Suppose we need the lattice parameter c of Mg3CdO4 (Cm) to be 10.767 Å, within 0.007 Å. Calculations with PBEsol in VASP tell us which pressure achieves this. Calculations are available only at the following settings: 0, 2, 4 and 6 GPa.

Starting at 4 GPa, the result is 10.675 Å. The value so far is too low. Since pressure usually shortens the lattice parameters, the next setting to try is 2 GPa, which gives 10.721 Å.

From a linear estimate based on the last two runs, the target should be reached near 0.0 GPa. The closest setting we can use is 0 GPa, and it yields 10.771 Å. That is close enough to the target of 10.767 Å, and the search stops.

The following table gathers the runs described in this section, arranged in the order in which they were performed.

| pressure (GPa) | c (Å) |
|---|---|
| 4 | 10.675 |
| 2 | 10.721 |
| 0 | 10.771 |